Finding the strain along [001] under uniaxial stress that gives SnPb6Se7 (I4/mmm) the wanted mean nearest-neighbour distance

We look for the strain along [001] under uniaxial stress that brings the mean nearest-neighbour distance of SnPb6Se7 (I4/mmm) to 3.089 Å, to within 0.001 Å, calculating with PBE in the unnamed plane-wave code. Only the settings -2, -1, 0, +1 and +2 % were available for the calculations.

At −2 %, the first calculation gives 3.023 Å. The value so far is too low. Since stretching a crystal usually moves its atoms apart, the next setting should lie on the side that corrects this, so we try −1 %, which gives 3.052 Å. Drawing a straight line through the last two results, we expect the target at about +0.3 %. The nearest setting we can use is 0 %. It gives 3.080 Å. Still short of the target after a step in the right direction, we move on to +2 % and get 3.092 Å. Since the results at 0 % and +2 % bracket the target, the next run is at +1 %, in between. The result is 3.089 Å. The result is within the tolerance, so the search is complete after five runs in total.